The question is this. Which of 10 crystals of four elements has a band gap of 4.3 eV, within 0.1 eV? The band gap is calculated for one candidate at a time, with HSE06@PBE in GPAW 26.7.0. A prior relaxation with PBEsol provided the crystal structures. The table gives the mean atomic mass of each candidate. These values are known in advance.

```
candidate    structure  mean atomic mass (u)
LiHC2O2            P-1                 10.66
Na6AsPS8           P-4                 31.27
Si3Ge5SnPb          P1                 77.33
CdHClO          P6_3mc                 41.22
AlGa4InAs6          R3                 72.52
Cs4HfSnCl12       R-3m                 69.68
CsLaAu4O8          I-4                 84.84
AlIn4As2P3          Cm                 72.90
SrCaC2O6           R-3                 24.77
Ta2ZnCdO7         Imma                 59.24
```

Earlier results for crystals of four elements show a pattern. Those with a higher mean atomic mass mostly have a smaller band gap. This guides the choice of candidates.

1. The search starts with CsLaAu4O8, which gives 2.9 eV.
2. Too low. We move to a lower mean atomic mass and select Cs4HfSnCl12, with 69.68 u. There the value is 4.3 eV.

For Cs4HfSnCl12, the result of 4.3 eV is acceptable. The search is complete.